Which pressure gives GeBiSbS4 (I-4m2) the lattice parameter a we want?

The task is to find the pressure at which GeBiSbS4 (I-4m2) has a lattice parameter a of 5.465 Å, within 0.009 Å. I use MACE-MPA-0 in MACE for the calculations. I can only run the calculations at 0, 2, 4, 6 and 8 GPa, so the answer must be picked from these settings.

The first calculation is at 0 GPa. It gives 5.560 Å.

The current result is too high. I use the fact that pressure usually shortens the lattice parameters to choose the side, and run 4 GPa. The result is 5.459 Å.

The result lies within the tolerance, so I am done after two runs.

By interpolation between runs, the setting for exactly 5.465 Å is about 3.76 GPa.